Which of 10 crystals of space group P3m1 has an effective hole mass of 1.22 mₑ, within 0.04 mₑ? To answer this, the effective hole mass is calculated candidate by candidate at the revPBE level using GPAW. All structures had been optimised with PBEsol before the present calculations. Earlier calculations provide the minimum direct gap for every candidate, as summarised in the following table.

| candidate | minimum direct gap (eV) |
|---|---|
| SiSnC2 | 2.4 |
| GeSiC2 | 3.8 |
| AlGaInP3 | 1.3 |
| Al3AsP2 | 2.5 |
| LaScO3 | 3.9 |
| LaLuO3 | 4.4 |
| MgZn2CdS4 | 1.8 |
| MgZn2Se3 | 1.7 |
| SiPbC2 | 0.9 |
| MgZn2HgS4 | 1.2 |

The choice of candidates is guided by the observation, from earlier results for crystals of space group P3m1, that a larger minimum direct gap tends to coincide with a larger effective hole mass.

Al3AsP2 is calculated first and gives 0.32 mₑ. With the value too low, a larger minimum direct gap is sought, and LaLuO3 (4.4 eV) is selected. It returns 1.20 mₑ. As this matches the target within the tolerance, the crystal sought has been found and the search terminates.